For Ca2TaAlO6 (I4/m), the pressure is sought that gives a band gap of 4.11 eV to within 0.01 eV. Each setting is evaluated with LDA in VASP. Runs can be carried out at 0, 4, 8, 12 and 16 GPa, and at no other settings.

A first calculation is made at 0 GPa and gives 4.01 eV. Because the opening run at the extreme end of the range already produced a value below the target, the search could move in one direction only. At 4 GPa the result was 4.06 eV. From a straight line through the latest two points, the target is expected at about 8.0 GPa. The next run therefore uses 8 GPa, the closest available setting, and yields 4.11 eV. Since the target of 4.11 eV is met within the tolerance, the search stops here.

A complete record of the runs, in the order they were made, is given below.

| pressure (GPa) | band gap (eV) |
|---|---|
| 0 | 4.01 |
| 4 | 4.06 |
| 8 | 4.11 |